### Finding the biaxial strain in the (001) plane at which NbN (I4_1md) reaches a given in-plane stress

NbN (I4_1md): which biaxial strain in the (001) plane gives an in-plane stress of -12.829 GPa, to within 1.000 GPa? Calculations with CHGNet 0.3.0+D3(BJ) in the chgnet package should answer this. Calculations are limited to the settings -2.4, -1.2, +1.2 and +2.4 %.

Starting at +2.4 % gives 9.835 GPa.

+1.2 % next, because the value is too high and more stretching needs more tensile stress. Result: 4.078 GPa.

Drawing a straight line through the last two points puts the target near -2.3 %. The closest setting on offer is -2.4 %. Result: -12.452 GPa.

Inside the tolerance, so search finished. Total: three runs.